Let us ask at what biaxial strain in the (001) plane the Fermi velocity of Hf2Pd (I4/mmm) equals 4.58 ×10⁵ m/s, allowing a tolerance of 0.02 ×10⁵ m/s. The answer comes from calculations with PBEsol, made in the unnamed code. We are restricted to the settings -1, -0.5, 0, +0.5 and +1 %, since these are the only ones for which calculations can be run.

Starting at 0 %, we find 4.84 ×10⁵ m/s.

That lies above the target, but from one point we cannot yet tell the direction. A second run at +0.5 % gives 4.93 ×10⁵ m/s.

A straight line through the last two runs reaches the target at about -1.44 %. The nearest setting available is -1 %, which gives 4.58 ×10⁵ m/s.

The result meets the target of 4.58 ×10⁵ m/s within the tolerance, which ends the search after three runs.

Taken together, the runs just described form the sequence shown in the table below.

| strain (%) | mean Fermi velocity (×10⁵ m/s) |
|---|---|
| 0 | 4.84 |
| 0.5 | 4.93 |
| -1 | 4.58 |